# Adjustment of strain along [010] under uniaxial stress to reach the required density of Ba2ZrTiO6 (P4/mmm)

The task was to find the strain along [010] under uniaxial stress at which the density of Ba2ZrTiO6 (P4/mmm) reached 6.205 g/cm³, within 0.007 g/cm³. This was determined with PBEsol calculations in the unnamed plane-wave code. The available runs covered 0, +1, +2 and +3 %, and nothing in between or beyond.

The first run, at 0 %, gave 6.251 g/cm³. Because stretching a crystal usually lowers its density, and because the value so far was too high, the search continued with +1 %. This run gave 6.218 g/cm³. The result moved toward the target without reaching it. The search continued to +2 %, which gave 6.184 g/cm³. The search was closed with no setting inside the tolerance. Results for +1 % and +2 %, which were neighbours in the available set, lay on either side of 6.205 g/cm³. +1 % gave the closer value, 6.218 g/cm³. A straight-line fit between them reached the target at approximately +1.4 %.